A crystal with an electron affinity of 6.03 eV, within 0.10 eV, was sought among 8 single layers. The electron affinity was calculated for one candidate after another with LDA in GPAW. All structures used here had first been relaxed with PBE+D3(BJ).

Earlier calculations have already provided the band gap of every candidate. These values are listed here:

```json
[
  {"candidate": "TiCdCl6", "band gap (eV)": 1.9},
  {"candidate": "SiS2", "band gap (eV)": 3.1},
  {"candidate": "W3MoS8", "band gap (eV)": 1.8},
  {"candidate": "AlAgCl4", "band gap (eV)": 3.0},
  {"candidate": "MgCl2", "band gap (eV)": 5.8},
  {"candidate": "TiSn2S6", "band gap (eV)": 0.4},
  {"candidate": "GaTe", "band gap (eV)": 1.5},
  {"candidate": "HfS3", "band gap (eV)": 0.9}
]
```

For single layers, a larger band gap has been found in earlier results to go mostly with a smaller electron affinity. The choice was guided by this. The first candidate taken was GaTe, and its electron affinity came out as 4.11 eV. Too low, so the search moved to a smaller band gap, choosing TiSn2S6 at 0.4 eV. It gave 6.08 eV. The target is met by TiSn2S6, which gave 6.08 eV. The search took two runs.